At which share of N replaced by C would the lattice parameter a of ScTi3N4 (Cmmm) come to 6.0555 Å, within 0.0020 Å? We answered this with PBEsol runs in VASP. The search was limited to the settings for which runs were possible, namely 0, 6.25, 12.5 and 25 %.

At 25 %, the first result was 6.0758 Å. Because the first run, at an extreme setting, already gave a value that was too high, the search could only move in one direction. 12.5 % came next and gave 6.0569 Å. This met the target of 6.0555 Å within the tolerance after two runs in total.